The question here is at which biaxial strain in the (001) plane the mean nearest-neighbour distance of AlGaCu2S4 (I-4) reaches 2.297 Å, to within 0.001 Å. We answer it with PBE calculations in the unnamed code. Only a fixed set of settings is available for the runs, namely -3, -2, -1 and 0 %.

We begin at −1 % and obtain 2.293 Å. The result so far is too low. Since stretching a crystal usually moves its atoms apart, the next setting should lie on the side that corrects this, so we ran 0 %, which gave 2.298 Å. That is close enough to the target of 2.297 Å, and no further runs were needed. In total the search took two runs. An interpolation between the runs suggests that about −0.20 % would give exactly 2.297 Å.